Using r2SCAN+D3(BJ) in GPAW 26.7.0, we search for the biaxial strain in the (001) plane that brings the mean nearest-neighbour distance of Ga4AsP3 (P-4m2) to 2.377 Å, accepting any result within 0.001 Å. The calculations can be done at -2.4, -1.6, -0.8 and 0 % and at no other settings.

The search begins at -1.6 %, with a result of 2.363 Å. Our current value was too low. Physics helps here: stretching a crystal usually moves its atoms apart. That fixes the side of the next setting, -0.8 %, and the run there gave 2.370 Å. The last two runs define a straight line that crosses the target at about 0.00 %. At 0 %, the closest setting we can use, the result is 2.377 Å. That meets the target of 2.377 Å within the tolerance, which ends the search after three runs.